Calculations with MACE-MPA-0 in MACE are used to track down the strain along [100] under uniaxial stress at which the density of Al3In3Ni4 (P2/m) comes to 6.766 g/cm³, allowing a margin of 0.009 g/cm³. Because runs can only be performed at -2.4, -1.2, 0, +1.2 and +2.4 %, the question comes down to choosing among these settings.

To begin with, a run at 0 % gives 6.851 g/cm³. It is known that stretching a crystal usually lowers its density. Since the value found so far is too high, the search shifts accordingly to +2.4 %, where the result is 6.764 g/cm³. This result is close enough to the target of 6.766 g/cm³, and the search stops. Between the runs, the value would hit exactly 6.766 g/cm³ at about +2.34 %.